My target is a maximum zone-centre phonon frequency without LO shift of 1774.7 cm⁻¹ for LiHF2 (R-3m), with a tolerance of 9.0 cm⁻¹. I vary the biaxial strain in the (11-20) plane and calculate each setting with PBEsol in Quantum ESPRESSO. I have set up calculations at 0, +1.5, +3 and +4.5 % only. Settings between these values are not possible.

I started at 0 %, which gives 1904.3 cm⁻¹. Since the first value, taken at one end of the available settings, was too high, the remaining candidates all lie on a single side. Next comes +1.5 %, and it gives 1840.7 cm⁻¹.

On a linear estimate through the last two runs, the target lies at about +3.1 %. I used +3 %, the nearest available, and obtained 1779.7 cm⁻¹. With that, the target of 1774.7 cm⁻¹ is met within the tolerance, after three runs in total.